**Finding a crystal with a given band gap among crystals that contain barium**

I search 11 crystals that contain barium for a band gap of 0.9 eV, within 0.1 eV, calculating each candidate in turn with r2SCAN in the unnamed code. For each candidate, the formation energy from earlier calculations is:

```
candidate         structure  formation energy (eV/atom)
BaTiSe3    cubic perovskite                     −1.6701
Ba2CeRuO6             Fm-3m                     −2.7517
BaTiAl2O6               R32                     −2.9386
BaGeO3     cubic perovskite                     −2.3066
BaSiO3     cubic perovskite                     −2.7217
Ba2ScRuO6             Fm-3m                     −2.7681
BaPb5                P6/mmm                     −0.3353
BaSO4                  Cmcm                     −2.4136
Ba2NbGaO6            P4/mmm                     −2.9035
BaGe5                P6/mmm                     −0.1185
Ba2ZrTiS6             Fm-3m                     −2.0274
```

In earlier results for crystals that contain barium, the band gap mostly went down when the formation energy went up. This guides the search.

The first candidate is Ba2ScRuO6, with a band gap of 0.7 eV. Below the target. A crystal with a lower formation energy comes next, Ba2NbGaO6 with −2.9035 eV/atom, giving 1.0 eV. The result lies within the tolerance, so this crystal is the one sought.